**Finding the strain along [1-100] under uniaxial stress at which Mg4H2O5 (P-3m1) reaches a given band gap**

Question: which strain along [1-100] under uniaxial stress gives Mg4H2O5 (P-3m1) a band gap of 4.204 eV, to within 0.005 eV? Runs with CP2K 2026.2 at the LDA level settle it. The geometries come from an earlier PBE+D3(BJ) relaxation. No setting other than 0, +0.5, +1 and +1.5 % can be run.

Starting at +1 %, we obtain 4.138 eV. That is too low, and one run does not show which way to go, so a second run follows at +1.5 %. It gives 4.106 eV.

A linear estimate from the last two runs puts the target at about -0.03 %, so we run the closest setting, 0 %, and get 4.202 eV. That matches 4.204 eV within tolerance, so the search stops here, after three runs.